**Matching a wanted change in volume per atom within cadmium-doped crystals**

The task is to find which of 14 cadmium-doped crystals reaches a change in volume per atom of 1.67 % ±0.20 %. Candidates are run one by one with MACE-MPA-0 in MACE.

Here are the candidates with their distance to the site's neighbours, taken from earlier calculations:

```
candidate   crystal structure                                                                 defect  mean distance to neighbours (Å)
Al4Bi2O9                 Pbam                                             Cd-doped, cell of 30 atoms                           2.2500
AlGaCu2O4                C2/m  Cd-doped, +2.4% biaxial strain in the (10-10) plane, cell of 32 atoms                           2.2006
Al2BP3                   P3m1                                             Cd-doped, cell of 24 atoms                           2.5050
Li3Ga2Ag3               P-6m2                                             Cd-doped, cell of 24 atoms                           2.9009
Sc2AlN3                 P-3m1                                             Cd-doped, cell of 24 atoms                           2.2997
Zn3N2                    Ia-3                                             Cd-doped, cell of 40 atoms                           2.3059
AlGa4N5                   R3m                                             Cd-doped, cell of 40 atoms                           2.1648
In2CuAgTe4                I-4                                             Cd-doped, cell of 32 atoms                           2.8538
Mg2Al5                 I4/mmm                                             Cd-doped, cell of 35 atoms                           3.0015
Al2GaInSb4                 Cm                                             Cd-doped, cell of 32 atoms                           2.8285
InAgSe2                  R-3m                                             Cd-doped, cell of 28 atoms                           2.8693
Sc3InN                  Pm-3m                                             Cd-doped, cell of 35 atoms                           3.1569
GaInSbN                   R3m                                             Cd-doped, cell of 28 atoms                           2.1851
Th3In5                   Cmcm                                             Cd-doped, cell of 32 atoms                           3.2744
```

Among cadmium-doped crystals, those with a larger distance to the site's neighbours have mostly had a smaller change in volume per atom in earlier results. That guides which candidate to try. Starting with Cd-doped Sc3InN: −0.09 %. As the value fell short of the target, Cd-doped In2CuAgTe4, whose distance to the site's neighbours is smaller at 2.8538 Å, was calculated next and gave −0.08 %. Too low. A smaller distance to the site's neighbours should help, so the next candidate is Cd-doped Al2BP3, with a distance to the site's neighbours of 2.5050 Å. It gives 1.76 %. That is the one, so no further candidates need to be checked.